Target: a minimum direct gap of 1.479 eV ± 0.020 eV for HfSiC2 (P3m1). Runs with LDA in VASP vary the strain along [1-100] under uniaxial stress until the target is met. Runs are possible only at 0, +1, +2 and +3 %.

The first run, at +3 %, gives 1.574 eV. The opening run takes an extreme setting. Its value comes out too high, so only the settings on one side stay in play. Next is +1 %, which gives 1.355 eV. The last two runs, joined by a straight line, point to about +2.1 %. The next run, at +2 %, the nearest available setting, gives 1.481 eV. The value falls within the tolerance. No further run is needed.